Identification of a crystal with a specified effective electron mass among crystals that contain germanium

For 17 crystals that contain germanium, the task is to find one whose effective electron mass equals 0.183 mₑ within 0.010 mₑ, by calculating the effective electron mass of single candidates in VASP with mBJ. The geometries were taken from an earlier relaxation with PBEsol. The band gap of each candidate is known from earlier calculations and is listed below.

```
candidate	structure	band gap (eV)
HfTiGe2O6	I4mm	2.3
HfGeO4	Cmmm	3.5
Mg2GeO4	spinel	5.5
GePbSeS	R3m	0.5
Mg2GeSnO6	Cm	1.7
HfSiGeSnO8	I-4	4.5
Ge5SnN8	R-3m	2.5
MgGa2GeN4	Pmm2	2.2
ZrTiGe2O6	I4mm	2.5
SiGeSn2O8	C2	4.8
ZrSiGePbO8	P2	2.7
BeGeAsP	I2_12_12_1	1.3
GeSnS4	I-4	2.9
SiGePb2O8	Cmm2	0.8
TaAlGe2O6	Fm-3m	2.9
HfGeSn2O8	P2/m	3.3
Zn2GePbO6	R3	1.4
```

Among crystals that contain germanium, a larger band gap has mostly been found together with a larger effective electron mass in earlier results, and the search is guided accordingly. The search begins with TaAlGe2O6, giving 0.339 mₑ. Since the value was above the target, BeGeAsP was tried next, with a smaller band gap of 1.3 eV. The result was 0.394 mₑ. The value obtained for BeGeAsP runs counter to the rule of thumb, indicating that the band gap is not all that matters. The search is therefore continued. As the last result is too high, GePbSeS, with a smaller band gap (0.5 eV), was calculated next and gave 0.180 mₑ. This is within the tolerance of the target, so this crystal is the one sought, and the search was ended after three runs.